Matching a target maximum zone-centre phonon frequency without LO shift within a set of crystals of space group R3

Sequential MACE-MPA-0 calculations in MACE 0.3.16 are used to identify, among 12 crystals of space group R3, a crystal with a maximum zone-centre phonon frequency without LO shift of 688.9 cm⁻¹ within 20.0 cm⁻¹. The following table lists the known mean atomic mass of each candidate.

| candidate | mean atomic mass (u) |
|---|---|
| CsLiBi2O6 | 65.38 |
| LaAlGa2O6 | 40.13 |
| La5ScO9 | 58.90 |
| BaCdSn2O6 | 58.32 |
| Al2SiSnO6 | 29.68 |
| RbLiBi2O6 | 60.64 |
| Li2ZrMoO6 | 29.70 |
| AlIn3O6 | 46.74 |
| NiIr3Si4 | 93.46 |
| Ni4Sb3S5 | 63.36 |
| KLiBi2O6 | 56.00 |
| AlInSn2O6 | 47.52 |

The selection is guided by earlier results for crystals of space group R3: in these, the maximum zone-centre phonon frequency without LO shift mostly falls as the mean atomic mass rises.

Initial candidate: Al2SiSnO6, with 758.2 cm⁻¹.

Since the result is too high, the next candidate has a higher mean atomic mass. LaAlGa2O6, with 40.13 u, gives 675.8 cm⁻¹.

As this result lies within tolerance of the target value, this crystal is the one sought.